Using PBE in VASP, we look for the share of Ti replaced by Ta at which TiSi (Cmmm) reaches a lattice parameter b of 4.6617 Å, allowing a deviation of 0.0100 Å. The calculations can only be run at the following settings: 0, 25, 50, 75 and 100 %.

The search begins at 50 %, where the value is 4.5333 Å. We are below the target, and with only one run the way forward is not clear. At 100 % the value is 4.6941 Å.

The runs at 50 % and 100 % fall on either side of the target, so we try 75 % between them. This yields 4.6359 Å. At this point the target of 4.6617 Å is bracketed by the neighbouring settings 75 % and 100 %, yet both results still miss the tolerance. The closest result belongs to 75 %, namely 4.6359 Å. If we join the two results by a straight line, it crosses the target at about 86 %.